We want to find, among 9 films that contain calcium, a crystal whose ionisation energy is 8.222 eV, allowing 0.100 eV. The ionisation energy is calculated for one candidate after another with HSE06 in Quantum ESPRESSO. For the structures themselves we relied on a previous relaxation with r2SCAN.

From earlier calculations we already know the band gap of every candidate. They are collected here.

\begin{tabular}{lrrr}
\hline
candidate & crystal structure & film & band gap (eV) \\
\hline
Ca3Cl2F4(111) & – & 9 Å, Cl at the surface & 6.9 \\
CaCl2(001) & Pnnm & 10.3 Å & 6.2 \\
CaSO4(001) & Cmcm & 7.0 Å & 7.1 \\
CaBr2(001) & rutile & 6.6 Å & 5.0 \\
CaC2(010) & C2/c & 8.2 Å & 3.4 \\
CaMoO4(001) & I4\_1/a & 11.3 Å & 4.8 \\
Ca3Br2F4(111) & – & 9 Å, Br at the surface & 5.4 \\
CaF2(111) & – & 9 Å, F at the surface & 8.6 \\
CaZn2P2(11-20) & P-3m1 & 4.0 Å & 2.4 \\
\hline
\end{tabular}

Among films that contain calcium, a larger band gap has mostly gone with a higher ionisation energy in earlier results. We use this to decide which candidate to try.

First we calculate CaC2(010) and obtain 6.210 eV. The result falls short of the target. Next comes Ca3Br2F4(111), with a larger band gap of 5.4 eV, and it gives 8.278 eV. With this crystal the target of 8.222 eV is met, and the search ends after two runs.